## Matching a required elastic constant C11 within crystals that contain gold

Sought: one of 14 crystals that contain gold with an elastic constant C11 of 203.34 GPa, within 6.00 GPa. Candidates are calculated one at a time with PET-OMAD-S in UPET. Earlier calculations provide the volume per atom listed below for each candidate.

\begin{tabular}{lr}
\hline
candidate & volume per atom (Å³) \\
\hline
MgAuSb (half-Heusler) & 22.4 \\
GaAuO2 (R-3m) & 11.9 \\
KYAu10 (P6/mmm) & 20.1 \\
CaAuBi (half-Heusler) & 26.7 \\
GaAuTe2 (R-3m) & 23.6 \\
Mg2AlAuTe4 (I-42m) & 31.3 \\
Hf2Au (I4/mmm) & 19.8 \\
In7Au4Sb (P-43m) & 23.6 \\
Cu2Au (cubic Laves) & 13.1 \\
RbAu3Se2 (P-3m1) & 27.9 \\
In3Au2Bi (R3m) & 24.7 \\
ScInAu2 (Heusler) & 18.6 \\
CaAuSb (half-Heusler) & 25.1 \\
Au2SnBi (P-6m2) & 23.9 \\
\hline
\end{tabular}

Among crystals that contain gold, those with a larger volume per atom have mostly had a lower elastic constant C11 in earlier results, and the search uses this.

1. Starting with Mg2AlAuTe4 gives an elastic constant C11 of 54.74 GPa.
2. The result lies below the target, so Hf2Au is tried next, as its volume per atom is smaller (19.8 Å³). It gives 179.71 GPa.
3. The last two results, joined by a straight line, suggest a volume per atom of about 17.6 Å³. The nearest candidate still available is ScInAu2 at 18.6 Å³. It gives 126.23 GPa.
4. Contrary to the rule of thumb, the result for ScInAu2 moved away from the target, which shows that volume per atom is not all that counts. As the result falls short of the target, GaAuO2, with a smaller volume per atom of 11.9 Å³, is calculated next and gives 245.04 GPa.
5. Drawing a straight line through the two most recent results points to a volume per atom of roughly 14.3 Å³. Among the candidates left, Cu2Au lies closest, at 13.1 Å³, and its calculation returned 199.76 GPa.

The result is within the tolerance. This crystal is the one sought, found after five runs.